The aim is to identify which of 13 crystals that contain molybdenum has a mean nearest-neighbour distance of 2.5812 Å, within 0.0300 Å. The mean nearest-neighbour distance is calculated for one candidate at a time with PET-MAD-S 1.6 in UPET 0.3.1. For guidance, the mean atomic mass of every candidate, known in advance, is tabulated below.

| candidate | structure | mean atomic mass (u) |
|---|---|---|
| Cr4Mo4CN7 | P3m1 | 43.87 |
| ZrMoC | P31m | 66.39 |
| Ga2MoB2 | Imm2 | 51.40 |
| WMo5N6 | C2/m | 62.30 |
| MoC | P3m1 | 53.98 |
| WMoS2O2 | Cmmm | 62.65 |
| HfTiWMoSi4 | Pmm2 | 77.31 |
| Mo2Si3C5 | Imm2 | 33.62 |
| TaWMoAs3 | Amm2 | 114.25 |
| NaAlMo2O8 | P2 | 30.82 |
| TiWMoSnS8 | P-1 | 58.57 |
| MoO3 | Pna2_1 | 35.99 |
| AgMo6S8 | R-3 | 62.67 |

The choice of candidates is guided by earlier results for crystals that contain molybdenum, in which a higher mean atomic mass mostly goes with a larger mean nearest-neighbour distance.

WMoS2O2 was calculated first and yielded 2.1319 Å.

Being below the target, the result points to a higher mean atomic mass. For TaWMoAs3 (mean atomic mass 114.25 u), the calculation gave 2.5696 Å.

The value falls within the tolerance, so the search was stopped at this crystal.